## Finding the share of Si replaced by Sn that gives Si (diamond) a chosen Young's modulus

The question is this. At what share of Si replaced by Sn does the Young's modulus of Si (diamond) reach 65.13 GPa, within 5.00 GPa? We answer it with WC calculations in SIESTA 5.4.2. The available settings are 0, 37.5, 50, 75 and 100 %. No others can be run.

The first run is at 37.5 %. It gives 102.82 GPa.

That is too high. A second point is needed to see the trend. At 0 % the value is 149.26 GPa.

A straight line through the last two runs reaches the target at about 68 %. The nearest setting available is 75 %. It gives 68.07 GPa.

That lies within the tolerance. The search is complete after three runs.